# Searching crystals that contain hafnium for a given mean nearest-neighbour distance

One of 9 crystals that contain hafnium is to be found whose mean nearest-neighbour distance is 1.944 Å, to within 0.030 Å. PET-OMat-S calculations in UPET 0.3.1 treat one candidate at a time.

Known beforehand is the mean atomic mass of every candidate:

| candidate | structure | mean atomic mass (u) |
|---|---|---|
| Rb2HfCl6 | Fm-3m | 62 |
| HfTiV2O8 | Cmm2 | 38 |
| HfV7N8 | P2/m | 40 |
| HfPtSi | Pnma | 134 |
| HfNbC2 | C2/c | 74 |
| ZrHf2Si3N8 | P1 | 46 |
| HfTi | C2/m | 113 |
| ZrHf2SiO8 | Imm2 | 50 |
| HfTi5Sn4 | P4/m | 89 |

Since earlier results for crystals that contain hafnium mostly pair a higher mean atomic mass with a larger mean nearest-neighbour distance, the search is guided by the mean atomic mass. The first candidate is HfPtSi. Its mean nearest-neighbour distance comes out as 2.568 Å. To lower the result, the next crystal has a lower mean atomic mass: HfTi5Sn4, 89 u, giving 2.789 Å. Here the rule of thumb fails: HfTi5Sn4 moved the result away from the target. Mean atomic mass is not the whole story. The search goes on. To lower the result, the next crystal has a lower mean atomic mass: HfTiV2O8, 38 u, giving 1.960 Å. This crystal meets the target 1.944 Å, and the search ends.